Finding the pressure at which KLaSn2O6 (P4/mmm) has the required band gap

For KLaSn2O6 (P4/mmm), the pressure that gives a band gap of 3.338 eV, within 0.040 eV, is sought here with HSE06@PBE in GPAW. Before these calculations, all structures were relaxed with PBE. Calculations can be carried out only at the following settings: 0, 2.5, 5, 7.5 and 10 GPa.

Starting at 0 GPa, the result is 2.715 eV. Because the opening run used the extreme setting and fell short of the target, the remaining options all lie on one side of it. Next in line is 5 GPa, with a result of 3.142 eV. From a linear estimate through the last two runs, the target lies near 7.3 GPa. The run at 7.5 GPa, the closest available, gives 3.341 eV. Here the result falls within the tolerance, which concludes the search.